Finding the strain along [100] under uniaxial stress that gives Ti3WSi8 (Amm2) the wanted mean nearest-neighbour distance

Question: which strain along [100] under uniaxial stress brings the mean nearest-neighbour distance of Ti3WSi8 (Amm2) to 2.4841 Å, within 0.0009 Å? We use PET-OMAD-S calculations in UPET to find out. You can run the calculation at -1, 0, +1 and +2 %, but at no other setting.

The search starts at 0 %, with a result of 2.4773 Å. So far the result is too low. We use a known fact here: stretching a crystal usually moves its atoms apart. This points to +2 %, which gives 2.4905 Å. We draw a straight line through the last two results. It meets the target at about +1.0 %. We run at +1 %, the closest setting we have, and get 2.4837 Å. The result is within the tolerance. The search is done.